Searching among crystals that contain nitrogen for a given effective electron mass

One at a time, candidates from 12 crystals that contain nitrogen are calculated with rSCAN in Quantum ESPRESSO 7.5, until one shows an effective electron mass of 0.26 mₑ within 0.02 mₑ. The calculations start from structures that had already been relaxed with r2SCAN. Earlier calculations provide the minimum direct gap for all candidates, shown in the table.

| candidate | structure | minimum direct gap (eV) |
|---|---|---|
| Sc5BN6 | P3m1 | 2.04 |
| YAl3N4 | Pm-3m | 2.08 |
| B2PN | P-4m2 | 0.70 |
| Li3N | P6_3/mmc | 2.72 |
| AlBN2 | P3m1 | 4.84 |
| Si3N4 | P6_3/m | 5.21 |
| B2PN | P3m1 | 1.04 |
| YScAl2N4 | Cm | 2.18 |
| MgZrN2 | P3m1 | 3.40 |
| Al5BN6 | P3m1 | 4.47 |
| ScAl3N4 | Pm-3m | 2.59 |
| ZrCdN2 | P3m1 | 1.54 |

Among crystals that contain nitrogen, a larger minimum direct gap has mostly gone with a larger effective electron mass in earlier results, and the search uses this as a guide. Starting with Sc5BN6, the effective electron mass comes out at 0.33 mₑ. To bring the value down, a crystal with a smaller minimum direct gap is chosen: ZrCdN2, at 1.54 eV. It gives 0.26 mₑ. This is the crystal the search was looking for, found after two runs.